Finding a match for a specified minimum direct gap among crystals that contain cadmium

To find a crystal among 8 crystals that contain cadmium whose minimum direct gap equals 1.72 eV within 0.08 eV, we calculated the minimum direct gap candidate by candidate using PBE in CP2K. All calculations were performed on structures that had previously been relaxed with rev-vdW-DF2.

The known values of the mean atomic mass for the candidates are collected in the following table.

```
candidate           mean atomic mass (u)
CdSnO2 (P4mm)                      65.78
HfCdCl6 (R-3m)                     62.95
TiCdCl6 (R-3m)                     46.62
CdSn3O4 (P4mm)                     66.57
ZnCdGe2O4 (Cm)                     48.38
CdSn5O6 (P4mm)                     66.83
CdGe2SnO4 (Cm)                     55.05
CdMoTeO6 (P-42_1m)                 47.99
```

The choice of candidates was guided by earlier results for crystals that contain cadmium, in which a higher mean atomic mass mostly goes together with a smaller minimum direct gap.

We began with HfCdCl6, for which the calculation yields 3.77 eV. The value exceeds the target, and we therefore selected CdSn5O6, whose mean atomic mass of 66.83 u is higher. Its calculation gives 1.07 eV. A straight line through the last two results puts the target at a mean atomic mass of about 65.90 u. Of the candidates left, CdSnO2 comes nearest, with 65.78 u. It gives 1.15 eV. With the aim of reaching 1.72 eV, the search was guided by a rule that, together with the values computed so far, narrows the mean atomic mass of the wanted crystal to between 62.95 u and 65.78 u. Since no candidate left untried has a mean atomic mass in this window, the search stops at this point. In three runs, the nearest value was 1.15 eV, found for CdSnO2.